The aim is to find the share of Se replaced by S at which HfPtSe4 (single layer) has a formation energy of -0.934 eV/atom to within 0.008 eV/atom. Each run is a PBEsol calculation in GPAW 26.7.0. The accessible settings are limited to 0, 12.5, 62.5, 87.5 and 100 %.

The search begins at 100 %, with a result of -0.979 eV/atom. At the end of the range, the first run fell short of the target. That leaves the settings on one side only. With 62.5 %, the result is -0.938 eV/atom. That matches the target of -0.934 eV/atom within the tolerance, and the search stops here.